The target is a density of 5.58 g/cm³ (within 0.02 g/cm³) for BaTe (rock salt). Calculations with PBE+D4 in CP2K locate the required pressure. We considered exclusively the values 0, 1, 2 and 3 GPa.

At 1 GPa, the initial calculation yields 5.31 g/cm³.

Physical reasoning sets the next step: pressure raises the density. As the value is too low, the search continues at 3 GPa and obtains 5.57 g/cm³.

The result agrees with the target of 5.58 g/cm³ within the tolerance, and the search is complete.